### Finding a crystal with a given density among crystals of two elements

The candidates are 11 crystals of two elements. The goal is a density of 6.22 g/cm³, within 0.30 g/cm³. We calculate the density of one candidate after another, with PBEsol in SIESTA. The mean atomic mass of each candidate is already known:

```
candidate     structure  mean atomic mass (u)
HfAu2            I4/mmm                 190.8
Li3Ag        Cu3Au type                  32.2
NiSe           P4_2/mmc                  68.8
CuO            P4_2/mmc                  39.8
Co3Pd2             C2/m                  77.9
ZnAg3        Cu3Au type                  97.2
K2Te       antifluorite                  68.6
Sc2C          CdI2 type                  34.0
Hf5Te4             I4/m                 155.9
Al2Ni              Immm                  37.6
TaO2           P4_2/mnm                  71.0
```

Earlier results for crystals of two elements help here. In these, the density is mostly higher when the mean atomic mass is higher.

Start with Co3Pd2. The result is 10.56 g/cm³. The result is above the target. We pick a crystal with a lower mean atomic mass. This is Li3Ag, at 32.2 u. It gives 3.36 g/cm³. From the last two results, a straight line points to a mean atomic mass near 50.4 u. CuO is nearest among the rest, at 39.8 u. It gives 6.16 g/cm³. This is the crystal we were looking for.